Here is how I searched 10 point defects in crystals that contain zirconium for a maximum gap near the Fermi level of 1.385 eV, within 0.090 eV. The runs used LDA in the unnamed code, one candidate at a time. Below is what earlier calculations give for the distance to the site's neighbours of each candidate.

| candidate | crystal structure | defect | mean distance to neighbours (Å) |
|---|---|---|---|
| ZrTi2Pb3O9 | Cm | N-doped, cell of 30 atoms | 2.12 |
| ZrHfSi2O8 | I-4m2 | Ga-doped, cell of 48 atoms | 1.79 |
| Zr2HfTiO8 | I-4 | In-doped, cell of 48 atoms | 2.07 |
| ZrHfO4 | P-4m2 | 12.5% N | 2.50 |
| ZrTiO4 | I-4m2 | Nb-doped, −1% biaxial strain in the (001) plane, cell of 30 atoms | 1.98 |
| Ba2ZrTiO6 | P4mm | Sr-doped, cell of 30 atoms | 2.84 |
| ZrSiGe2O8 | C2/m | Bi-doped, cell of 48 atoms | 2.15 |
| Zr2SN2 | P6_3/mmc | P-doped, cell of 40 atoms | 2.94 |
| ZrGeO4 | F222 | F-doped, +1.5% biaxial strain in the (110) plane, cell of 30 atoms | 2.27 |
| ZrO2 | P4_2/nmc | P-doped, cell of 24 atoms | 2.64 |

I chose by distance to the site's neighbours. In earlier results for point defects in crystals that contain zirconium, crystals with a larger distance to the site's neighbours mostly have a smaller maximum gap near the Fermi level.

First up was ZrHfO4 with 12.5% N. The result was 1.764 eV.

Too high. Next was P-doped ZrO2, with a larger distance to the site's neighbours of 2.64 Å. The result was 1.399 eV.

That matches 1.385 eV within the tolerance. This is the one. It took two runs.